For MgCN2 (R-3m), the share of Mg replaced by Zn is changed until the mean nearest-neighbour distance comes to 1.4752 Å, within 0.0006 Å. Method: LDA. Program: SIESTA. Runs are available only at 0, 33.3, 66.7 and 100 %.

The search starts at 100 %. The result is 1.4680 Å. First run: extreme setting, value too low. Remaining settings lie on one side. Run at 33.3 % gives 1.4732 Å.

A straight line through the two latest runs meets the target at about 8 %. At 0 %, the nearest setting, the run gives 1.4763 Å. Settings 0 % and 33.3 % bracket the target of 1.4752 Å. Both miss the tolerance. 0 % comes closest, with 1.4763 Å. The target would be reached at about 12 % on a straight line between them.